Task: find, among 10 films that contain cadmium, a crystal whose surface energy is 0.273 J/m² (tolerance 0.020 J/m²). Method: SevenNet-0+D3(BJ), program: SevenNet 0.13.0, one candidate per run.

The table gives the mean nearest-neighbour distance of the candidates, taken from earlier calculations.

```
candidate         crystal structure   film  mean nearest-neighbour distance (Å)
HgCdSe2(11-20)                 P3m1  4.4 Å                                2.589
ZnCdTeSe(11-20)                 R3m  4.4 Å                                2.505
ZnCdTe2(11-20)                 P3m1  8.8 Å                                2.665
AlInCdO4(11-20)                 R3m  6.7 Å                                1.977
ZnCdSe2(11-20)                 P3m1  6.2 Å                                2.476
MgCdS2(11-20)                   R3m  6.1 Å                                2.421
CdSe(110)               zinc blende  8.6 Å                                2.616
Mg2ZnCdS4(11-20)               P3m1  6.0 Å                                2.372
CdTe(10-10)                wurtzite  4.0 Å                                2.781
CdZnS2(11-20)                  P3m1  5.9 Å                                2.348
```

Within films that contain cadmium, earlier results show that candidates with a larger mean nearest-neighbour distance mostly have a lower surface energy. The next candidate is chosen accordingly. First candidate: ZnCdTe2(11-20), with 0.322 J/m². Too high, so a larger mean nearest-neighbour distance is chosen: CdTe(10-10), at 2.781 Å. Result: 0.281 J/m². This crystal meets the target 0.273 J/m² within the tolerance, so it is the one sought. The search ends after two runs.